The target is a shear modulus of 97.9 GPa, within 2.0 GPa. There are 13 crystals of space group Pmm2 that contain silicon to choose from. Candidates are calculated one by one, using PET-OMAD-S in UPET.

The table below shows the formation energy for each candidate. These values come from earlier calculations.

```
candidate    formation energy (eV/atom)
HfNb3Si4                         −0.459
Si5GeSn2                          0.087
Ta3VSi4                          −0.354
TaSi5Ge6                          0.248
HfTi3Si8                         −0.665
NbWSiGe                          −0.197
TiWSiGe                          −0.272
Si3Ge3PbC                         0.286
Si7Ge5                            0.010
Nb2W2Si3Ge                       −0.243
TiTa2MoSi4                       −0.401
Ti2Nb2Si3Ge                      −0.480
HfW3Si4                          −0.204
```

The choice is guided by earlier results. In crystals of space group Pmm2 that contain silicon, the formation energy and the shear modulus mostly move in opposite directions. A higher formation energy points to a lower shear modulus. NbWSiGe is calculated first. The result is 60.0 GPa. The value is too low. The next crystal, HfTi3Si8, has a lower formation energy: −0.665 eV/atom. It gives 97.6 GPa. The value lies within the tolerance. The crystal we wanted has been found.